We go through 11 point defects in crystals that contain nitrogen one at a time, computing the substitution energy with PBEsol in the unnamed plane-wave code, until one lands within 0.200 eV of 1.727 eV. For each candidate, the change in volume per atom is already known from earlier calculations. The table collects these values.

| candidate | crystal structure | defect | change in volume (%) |
|---|---|---|---|
| TaNbN2 | P-6 | C-doped, cell of 36 atoms | 0.254 |
| Sc5GaN6 | C2/m | Cd-doped, cell of 24 atoms | 1.395 |
| TaN | WC type | B-doped, cell of 36 atoms | 0.835 |
| AlGa4P2N3 | R3m | C-doped, cell of 30 atoms | -0.468 |
| Sc5InN6 | C2/m | Si-doped, cell of 24 atoms | 6.020 |
| MgScGaSnN4 | Pm | C-doped, +3.6% biaxial strain in the (100) plane, cell of 32 atoms | 1.348 |
| Ga3AlN4 | P3m1 | S-doped, cell of 32 atoms | 4.514 |
| Mg2InSbN4 | Pmn2_1 | Ge-doped, cell of 32 atoms | -1.560 |
| Sc3Ga2InN6 | Cm | Zn-doped, cell of 24 atoms | 0.491 |
| ZrTaNb2N4 | P3m1 | Ti-doped, cell of 32 atoms | -0.575 |
| Al3InN4 | P3m1 | Ge-doped, cell of 32 atoms | 0.743 |

Earlier results for point defects in crystals that contain nitrogen show that those with a larger change in volume per atom mostly have a higher substitution energy. This guides the choice of candidates.

We start with Si-doped Sc5InN6 and get 6.391 eV.

Since the value is too high, we try Cd-doped Sc5GaN6, which has a smaller change in volume per atom (1.395 %). Result: 6.490 eV.

The result for Cd-doped Sc5GaN6 moves away from the target, against the rule of thumb. So the change in volume per atom is not all that counts, and we continue. Since the value is too high, we try Ti-doped ZrTaNb2N4, which has a smaller change in volume per atom (-0.575 %). Result: -1.080 eV.

A straight line through the last two results puts the target at a change in volume per atom of about 0.155 %. Of the candidates left, C-doped TaNbN2 comes nearest (0.254 %) and gives 1.683 eV.

The result meets the target of 1.727 eV, so this crystal is the answer.